GPAW 26.7.0 calculations with PBE guide the search. The target is a lattice parameter a of 4.2665 Å for CsO (Immm), within 0.0100 Å. We vary the pressure. Only a fixed set of settings is available: 0, 1, 2 and 4 GPa.

At 0 GPa the calculation gives 4.3917 Å. Our current result is too high. Because pressure usually shortens the lattice parameters, we choose 2 GPa next. That run gives 4.2696 Å. This meets the target of 4.2665 Å. The search ends.